Target: transverse strain of TiTaC2 (R-3m) equal to 0.244 %, tolerance 0.050 %. Variable: strain along [1-100] under uniaxial stress. Method: PBE. Program: VASP. Runs are available only at the following settings: -2.4, -1.2, +1.2 and +2.4 %.

The first run is made at +1.2 % and gives −0.250 %. As a crystal that is stretched in one direction usually shrinks across it, a value that is too low indicates on which side to continue. The next run uses −2.4 % and yields 0.537 %. A straight line through the two most recent results crosses the target at approximately −1.1 %. Calculated at −1.2 %: 0.263 %. This value lies within the tolerance around the target of 0.244 %, so the search stops here.